Screening crystals of three elements by maximum zone-centre phonon frequency without LO shift

The task is to find, among 9 crystals of three elements, one with a maximum zone-centre phonon frequency without LO shift of 305.84 cm⁻¹, to within 10.00 cm⁻¹. Each candidate needs its own PBEsol calculation in GPAW 26.7.0. For each candidate we already know the volume per atom from previous calculations, as the table shows.

| candidate | volume per atom (Å³) |
|---|---|
| Li2AgSn (Heusler) | 16.629 |
| CrAlMo (I4mm) | 13.791 |
| Al3PN2 (I-4m2) | 13.241 |
| NaAsF4 (Cmcm) | 19.470 |
| In4As3P (Amm2) | 27.355 |
| Li2CuSb (F-43m) | 15.362 |
| CaCS3 (R-3c) | 22.245 |
| SrMgS2 (P4/mmm) | 22.748 |
| Al4BiAs3 (P3m1) | 24.984 |

For crystals of three elements, previous calculations show that volume per atom and maximum zone-centre phonon frequency without LO shift mostly move in opposite directions. A larger volume per atom thus points to a lower maximum zone-centre phonon frequency without LO shift, and we choose accordingly.

Al3PN2 comes first, with a maximum zone-centre phonon frequency without LO shift of 646.22 cm⁻¹.

The value is too high. Next is CaCS3, whose volume per atom of 22.245 Å³ is larger, and the result is 919.38 cm⁻¹.

CaCS3 goes against the rule of thumb and takes the value further from the target. Clearly the volume per atom alone does not decide, and you carry on. To bring the value down, you take In4As3P, with a larger volume per atom (27.355 Å³), and obtain 297.85 cm⁻¹.

The value is close enough to 305.84 cm⁻¹, so this crystal is the answer.